Goal: an elastic constant C44 of 19 GPa, to within 1 GPa. The candidates are 9 crystals with the rock-salt structure. LDA calculations in Quantum ESPRESSO 7.5 are run for one at a time. We start from earlier calculations. They give the following mean nearest-neighbour distance for the candidates.

```
candidate,mean nearest-neighbour distance (Å)
LiCl,2.48
BaTe,3.44
AgBr,2.79
SrS,2.95
ScN,2.21
PbTe,3.19
CaS,2.78
BaS,3.14
CaTe,3.10
```

We can use a trend here. Earlier results for crystals with the rock-salt structure show that the elastic constant C44 is mostly lower where the mean nearest-neighbour distance is larger. This points to the next candidate.

For BaTe, the first candidate, the calculation gives 11 GPa.

Below target, so the search turns to a smaller mean nearest-neighbour distance. PbTe has 3.19 Å and gives 16 GPa.

By a straight line through the last two points, the target needs a mean nearest-neighbour distance near 3.04 Å. CaTe is closest, at 3.10 Å, and gives 20 GPa.

It meets the tolerance. This crystal is the answer, found after three runs.